This search looks for the biaxial strain in the (100) plane that gives Ag2GeS3 (Cmc2_1) a mean nearest-neighbour distance of 2.3142 Å, with a tolerance of 0.0005 Å. All runs use HSE06 in VASP. Runs are available only at 0, +0.8, +1.6 and +2.4 %.

The search starts at +1.6 %, which gives 2.3175 Å. So far the value was too high. The next setting, 0 %, lies on the side indicated by the fact that stretching a crystal usually moves its atoms apart. Its result was 2.3107 Å. A straight line through the last two runs reaches the target at about +0.82 %. The nearest available setting, +0.8 %, gives 2.3139 Å. This lies within the tolerance of the target, so the search ends.